The aim is to find the biaxial strain in its plane at which ZrTe5 (single layer) has a film height of 5.11 Å within 0.01 Å, using MACE-MPA-0 calculations in MACE. Runs are available only at 0, +0.75, +1.5 and +2.25 %.

At 0 %, the starting point, the result is 5.20 Å. The first result, obtained at the outermost setting, exceeds the target. All remaining settings therefore lie in one direction, and the next run, with +1.5 %, gives 5.14 Å. A straight line through the last two runs reaches the target at about +2.25 %. The nearest available setting, +2.25 %, gives 5.11 Å. The search is complete after three runs, since this value is within the tolerance.